Which of 15 crystals that contain sulfur has a minimum direct gap of 1.34 eV, within 0.08 eV? We calculate the minimum direct gap for one candidate at a time with PBE+D3(BJ) in SIESTA.

For each candidate, the formation energy is known from earlier calculations. The table shows these values.

```
candidate  structure  formation energy (eV/atom)
Sn3Se5S           R3                       -0.43
SnS2          P6_3mc                       -0.59
NaAgGeS3        P2_1                       -0.60
In4TeSe2S       P3m1                       -0.47
SiS2           I-42d                       -0.86
GaSBr           Pmmn                       -0.85
MgZn3TeS3       P3m1                       -0.82
Sn5Se7S3          Cm                       -0.44
Mg3Zn2S5        Immm                       -1.35
Ba3ZnP2S      P4/mmm                       -1.29
ZnS             P3m1                       -0.87
MgCdSeS         P3m1                       -0.99
Ga4Te2SeS       P3m1                       -0.46
Bi2S2ICl      Pmn2_1                       -0.90
SnS2           I-42d                       -0.44
```

The choice follows a trend seen in earlier results for crystals that contain sulfur. When the formation energy is higher, the minimum direct gap is mostly smaller. The first candidate is NaAgGeS3. Its minimum direct gap comes out as 1.43 eV. The result is above the target. Next is In4TeSe2S, whose formation energy is higher, at -0.47 eV/atom. It gives 0.26 eV. The last two results give a linear estimate: a formation energy of about -0.59 eV/atom. Of the candidates left, SnS2 (P6_3mc) is closest, at -0.59 eV/atom. It gives 1.31 eV. The search is complete. This is the crystal it was looking for.